Calculations with PET-MAD-S 1.6 in UPET were used to find which of 13 crystals of space group Imm2 has a Debye temperature of 310.4 K, within 10.0 K. We calculated one candidate at a time. For all candidates, the mean atomic mass is known in advance, as listed below.

```
candidate      mean atomic mass (u)
Cu2SiTe3                         90
YScInN3                          48
Si4GePb                          65
InB2Sb3                          84
Ga2InSbAs2                       88
HfTi2CN2                         52
NbMoN2                           54
AlGa6InSb6As2                    90
Zn2BeSeS2                        47
AlGa3InAs5                       73
TaNbBi2                         173
TaNbVC3                          60
Zr2SeS                           73
```

The search is guided by a trend seen in earlier results for crystals of space group Imm2. In these, a higher mean atomic mass is mostly accompanied by a lower Debye temperature.

The first candidate was Zr2SeS, with a Debye temperature of 439.4 K.

To lower the result, the next candidate needed a higher mean atomic mass. Cu2SiTe3, with 90 u, gave 230.9 K.

Drawing a straight line through the last two results gives a mean atomic mass of about 84 u for the target. We chose InB2Sb3, at 84 u, and obtained 319.7 K.

It is therefore the crystal that was looked for. The search required three runs.